**SnSb2Te2Se2 (R-3m): determination of the biaxial strain in the (0001) plane required for a specified in-plane stress**

The aim is to establish, by LDA calculations in CP2K, the biaxial strain in the (0001) plane at which the in-plane stress of SnSb2Te2Se2 (R-3m) equals −0.46 GPa to within 0.09 GPa. The settings that can be calculated are -1.6, -0.8, +0.8 and +1.6 %. Values in between cannot be run.

The initial run was made at +1.6 % and gave 0.99 GPa. The value so far is too high. Since more stretching needs more tensile stress, the next setting is +0.8 %, on the side this indicates. It gives 0.50 GPa. On a linear estimate the target lies at roughly −0.77 %, so the next run was at −0.8 %. It gives −0.48 GPa. This is within tolerance of the target, so the search ends after three runs.

For reference, all runs are tabulated below in chronological order.

| strain (%) | in-plane stress (GPa) |
|---|---|
| 1.6 | 0.99 |
| 0.8 | 0.50 |
| −0.8 | −0.48 |